## Target band gap for BaCl2 (Pnma): search over thickness of a film with (001) faces

For BaCl2 (Pnma), the thickness of a film with (001) faces giving a band gap of 6.03 eV within 0.03 eV is located by calculations with r2SCAN in VASP. Prior to these calculations, the structures were relaxed with PBEsol. Runs can be performed at 4.7, 9.4, 14 and 18.7 Å, and at no other setting.

At 14 Å, the first run yields 5.78 eV.
The value is too low. One run does not indicate the direction, so a second run follows at 9.4 Å, giving 6.01 eV.
This meets the target within the tolerance. In total, two runs were needed.